Here the search runs over crystals, not settings: 12 crystals that contain hafnium, each calculated in turn with PBE+D3(BJ) in GPAW 26.7.0, until one has a volume per atom of 22.1 Å³ within 0.3 Å³. We already have the mean atomic mass for all of them, as listed below.

```
candidate   structure  mean atomic mass (u)
ZrHf2Se6         C2/m                 102.4
Zr2HfS6          C2/m                  61.5
HfW2S6           P3m1                  82.1
Hf3V2Te10       P-3m1                 127.6
ZrHfVTe6         P3m1                 120.7
HfTiTe2Se2       P2/m                 106.6
HfSnTe3S           Pm                 118.7
HfSnSe4          C2/m                 102.2
Hf3SeS5          P31m                  86.1
ZrHf2SnTe8       P2/m                 132.3
HfTaTe4          P2/m                 145.0
HfSn3Se5S3         Pm                  85.5
```

For crystals that contain hafnium, earlier results suggest that the volume per atom is mostly larger when the mean atomic mass is higher. We let this guide the search.

Candidate one is Hf3V2Te10, and its volume per atom is 26.4 Å³. Too high. We pick a crystal with a lower mean atomic mass, HfSnSe4 (102.2 u), and get 25.1 Å³. This lies above the target. A crystal with a lower mean atomic mass comes next, namely HfW2S6 (82.1 u), and the result is 18.4 Å³. A straight line through the last two results puts the target at a mean atomic mass of about 93.2 u. Of the crystals left, Hf3SeS5 (86.1 u) comes nearest, and it gives 22.1 Å³. That is close enough to the target of 22.1 Å³, so this crystal is the answer.